The task: find the biaxial strain in the (0001) plane at which PtSe2 (CdI2 type) has a mean nearest-neighbour distance of 2.517 Å, to within 0.002 Å. We compute with PBE+D3(BJ) in GPAW. Only -1.2, 0, +1.2 and +2.4 % are available as settings for the runs.

A first run at 0 % returns 2.527 Å. The current result is too high. We use the fact that stretching a crystal usually moves its atoms apart and choose -1.2 % as the next setting. This run gives 2.518 Å. That is close enough to the target 2.517 Å, and the search ends. It takes two runs in total.